# Biaxial strain in the (001) plane as a control of the basal-plane Drude plasma energy in Al (fcc)

Using PBEsol in SIESTA 5.4.2, we search for the biaxial strain in the (001) plane at which Al (fcc) has a basal-plane Drude plasma energy of 12.312 eV, to within 0.010 eV. Calculations are available only at -1.5, -0.75, +0.75 and +1.5 %.

Starting at +1.5 %, we obtain 12.556 eV. Because the first run, at the end of the range, produced a value above the target, the search continued on the only side left. The run at +0.75 % gave 12.548 eV. Since the last step approached the target without reaching it, we go further, to -0.75 %, and obtain 12.409 eV. The linear estimate from the last two runs places the target near -1.80 %. We run at -1.5 %, the closest available setting, and obtain 12.310 eV. The target of 12.312 eV is thus met within the tolerance, and the search stops here.

All runs are collected in the table below, in the order of execution.

| strain (%) | basal-plane Drude plasma energy (eV) |
|---|---|
| 1.5 | 12.556 |
| 0.75 | 12.548 |
| -0.75 | 12.409 |
| -1.5 | 12.310 |